This entry records the search for a crystal, among 8 crystals of space group R3m, with a bulk modulus of 152.7 GPa, within 4.0 GPa. The bulk modulus is calculated with SevenNet-l3i5 in SevenNet 0.13.0, one candidate at a time. The following table lists the volume per atom of the candidates, taken from previous calculations.

| candidate | volume per atom (Å³) |
|---|---|
| AlBSbAs | 21.151 |
| SrHfO2F2 | 13.558 |
| Zn2AlInP2S2 | 22.077 |
| InAg2AuPd | 18.537 |
| In5As2P3 | 27.681 |
| SiC | 10.497 |
| GaInSbP | 28.221 |
| Fe2Co2Ni | 11.201 |

In earlier results for crystals of space group R3m, those with a larger volume per atom have, for the most part, a lower bulk modulus. The selection of candidates takes this into account.

Calculated first, SiC gives a bulk modulus of 204.9 GPa. With the value too high, InAg2AuPd is chosen next for its larger volume per atom of 18.537 Å³. The calculation returns 94.4 GPa. Linear estimation from the two latest results points to a volume per atom near 14.295 Å³. The remaining candidate closest to this is SrHfO2F2 (13.558 Å³), for which the result is 120.2 GPa. With the value too low, Fe2Co2Ni is chosen next for its smaller volume per atom of 11.201 Å³. The calculation returns 153.3 GPa. This lies within the tolerance around the target of 152.7 GPa, so this crystal is the one sought. The search required four runs.